# Finding a crystal with the wanted Debye temperature among crystals of space group I4/mmm

Using PET-OMAD-S in UPET, we go through 15 crystals of space group I4/mmm one by one, looking for a Debye temperature of 207.07 K within 20.00 K. We already have the mean atomic mass for all candidates, as listed below.

| candidate | mean atomic mass (u) |
|---|---|
| Al2Pd3 | 74.6 |
| LaScP | 71.6 |
| Ca4P2O | 34.0 |
| SrFe2P2 | 52.3 |
| HfTa2C3 | 96.1 |
| NbGe2 | 79.4 |
| CaNi2As2 | 61.5 |
| TaNb3C2N2 | 64.0 |
| HfTi2N3 | 52.7 |
| Zr2TiC3 | 44.4 |
| Ta8Au | 182.7 |
| BaIr2P2 | 116.7 |
| Si | 28.1 |
| Cd3SnTe4 | 120.8 |
| Al2Os | 81.4 |

Past results for crystals of space group I4/mmm point the way: a higher mean atomic mass has mostly come with a lower Debye temperature, and the choice follows from that.

We start with Al2Os, which gives a Debye temperature of 479.09 K.

Being too high, this points towards a higher mean atomic mass. The candidate Ta8Au, with a mean atomic mass of 182.7 u, gives 218.54 K.

That matches the target of 207.07 K, and the search ends after two runs.